This entry seeks a crystal with a Debye temperature of 424.4 K, within 7.0 K, among 16 crystals that contain nickel. Each candidate is calculated in turn with EAM, using LAMMPS. The following table gives, for each candidate, the volume per atom as found in earlier calculations.

| candidate | volume per atom (Å³) |
|---|---|
| TaNi3 (I4/mmm) | 11.85 |
| CoNiPd2 (Cm) | 13.14 |
| Fe3Co3Ni2 (P2/c) | 11.22 |
| Fe4NiPd2Pt (C2/m) | 12.68 |
| Fe3CoNi8 (Pmmm) | 11.12 |
| Fe8Co4NiPd3 (Pmm2) | 12.23 |
| Ni3Pd (Cu3Au type) | 12.02 |
| Ta8Ni3Pt (Ibam) | 16.00 |
| FeNi2Cu (P2/m) | 11.32 |
| Fe2CoNi4Pd (Pmma) | 11.71 |
| NiMo3 (Fm-3m) | 14.87 |
| CoNi2Pt (P4mm) | 11.74 |
| Ta4NiPt (I422) | 16.65 |
| Fe3CoNi5Pt3 (Pmmm) | 11.82 |
| Fe2Co5Ni (P4/mmm) | 11.22 |
| Fe2Ni5Pt (Pmmm) | 11.29 |

For crystals that contain nickel, earlier calculations indicate that the Debye temperature is mostly lower where the volume per atom is larger. The selection of candidates follows this trend.

The first candidate is Fe2Co5Ni, with a Debye temperature of 373.6 K.

With the result below the target, Fe3CoNi8 follows, having a volume per atom of 11.12 Å³, which is smaller. Its result is 417.5 K.

That result is within the tolerance, and this crystal is therefore the one sought.